## Finding the share of Ta replaced by Nb that gives TaSe2 (R3m) a chosen lattice parameter c

At which share of Ta replaced by Nb does the lattice parameter c of TaSe2 (R3m) reach 19.20 Å, within 0.01 Å? This section answers the question with rev-vdW-DF2 calculations in VASP. The set of allowed settings is limited to 0, 25, 75 and 100 %.

As a starting point, we take 25 %. The result is 19.18 Å.

That is too low. To find out which way to move, a second run at 75 % is needed. It gives 19.06 Å.

This took us further from the target. A run on the other side, at 0 %, yields 19.24 Å.

The search ends without a match. Between 0 % and 25 % the result passes 19.20 Å, yet both values stay outside the tolerance. The best available choice is 25 %, which gives 19.18 Å. A linear estimate places the target at about 17 %.